Target: a band gap of 1.4 eV within 0.2 eV, among 9 crystals of four elements. Each candidate is calculated in turn with HSE06@PBE in GPAW 26.7.0. The crystal structures were relaxed beforehand with PBEsol.

Known mean atomic mass of the candidates:

| candidate | structure | mean atomic mass (u) |
|---|---|---|
| AlGa2InP4 | Amm2 | 51 |
| Hf2Sn2SeS7 | Cm | 75 |
| Ga5SbAs2P2 | Cm | 68 |
| Ba2ZrGeO6 | Fm-3m | 53 |
| BaNa4S2Br2 | P4/mmm | 50 |
| Zn2HgTe2Se | Imm2 | 111 |
| Ca2ZrHfO6 | Fm-3m | 45 |
| Na4MgCdCl8 | P2/m | 37 |
| Sr2LaNbO6 | Pmm2 | 50 |

Earlier results for crystals of four elements show that a higher mean atomic mass mostly goes with a smaller band gap. This guides the choice among the candidates.

For Na4MgCdCl8, the first candidate, the band gap is 5.4 eV. The result is too high, so Hf2Sn2SeS7 follows, with a higher mean atomic mass of 75 u. It yields 0.9 eV. A straight line through the last two results puts the target at a mean atomic mass of about 71 u. Of those left, Ga5SbAs2P2 comes nearest (68 u) and gives 1.3 eV. The result is within the tolerance, and this crystal is the one sought.